The goal is a crystal with a band gap of 0.972 eV, within 0.060 eV. The candidates are 12 crystals that contain selenium. We compute them one after another with PBE+D3 in SIESTA.

Earlier calculations give the volume per atom of each candidate, as listed below.

| candidate | volume per atom (Å³) |
|---|---|
| ZnSe (wurtzite) | 23.31 |
| MgZn3Se2S2 (P3m1) | 21.83 |
| ZnHg4Se5 (I-4m2) | 28.70 |
| Ba2H3Se6N (P-62m) | 24.12 |
| ZnCdSe2 (P3m1) | 25.40 |
| TeSe (C2) | 29.61 |
| Cd5Te4Se (R3m) | 33.66 |
| Sb2TeSe2 (R-3m) | 29.53 |
| Sn4Se3S5 (Cm) | 24.66 |
| InAuTeSe (P3m1) | 30.86 |
| Sb2TeSeS (R3m) | 28.13 |
| Zn3PbTe2Se2 (Cm) | 29.13 |

Earlier results for crystals that contain selenium show that a larger volume per atom mostly goes with a smaller band gap. This trend guides the choice of candidates. The first candidate is Sb2TeSeS. Its band gap comes out as 0.478 eV. The result undershoots. A smaller volume per atom should help, so we take ZnCdSe2 (25.40 Å³). It returns 0.940 eV. This crystal is therefore the one sought, and the search ends.